The aim is to find which of 10 crystals of space group Ama2 has a density of 11.21 g/cm³ to within 0.40 g/cm³. Candidates are taken one at a time and calculated with r2SCAN in VASP 6.6.1. Each candidate's mean atomic mass is already available and is shown in the table.

```
candidate     mean atomic mass (u)
ZnCu2GeTe4                   96.94
In2CdTe4                    121.78
CdAg2SnS4                    71.89
AlWMo2                      100.68
ZnGeAs2                      71.96
TiW3                        149.85
TaW2Mo                      161.15
MgZnSn2As4                   78.35
CdCu2SnSe4                   84.26
Al2Ga2SbAs2P                 62.00
```

Earlier results suggest a useful rule for crystals of space group Ama2: those with a higher mean atomic mass mostly have a higher density. The search followed this rule. Our first candidate, Al2Ga2SbAs2P, gives a density of 4.36 g/cm³. To bring the value up, we take AlWMo2, which has a higher mean atomic mass (100.68 u). This gives 10.97 g/cm³. This crystal is the one the search was after. Finding it took two runs in total.